# Finding the thickness of a film with (11-20) faces at which Ga2In2AsN3 (R3m) reaches a target minimum direct gap

We sought the thickness of a film with (11-20) faces at which the minimum direct gap of Ga2In2AsN3 (R3m) reaches 0.62 eV, within 0.02 eV, using r2SCAN+D3(BJ)-ATM calculations in the unnamed code. For the geometries, we relied on an earlier relaxation with r2SCAN. Within this study, runs can be made at 3.5, 5.3, 7.1 and 8.9 Å and at no other setting.

We started at 3.5 Å, which gives 2.03 eV.

7.1 Å was tried next, because the first run, made at the end of the range of settings, gave a value that was too high and left candidates on one side only. It gave 0.62 eV. The result agrees with the target of 0.62 eV within the tolerance, so the search stopped here.